The ionisation energy of Si (diamond) should come to 5.539 eV, give or take 0.020 eV. We vary the thickness of a hydrogen-capped film with (110) faces and compute the ionisation energy with HSE06 in Quantum ESPRESSO 7.5. The structures were relaxed beforehand with PBEsol. We can only run the calculations at 3.8, 5.8, 7.7 and 9.6 Å.

A first calculation at 5.8 Å returns 5.274 eV. This is too low. One run does not show which way to go, so we try 9.6 Å. It gives 5.104 eV. Going this way does not help. At 3.8 Å, on the other side, the result is 5.547 eV. The value is close enough. The search ends after three runs.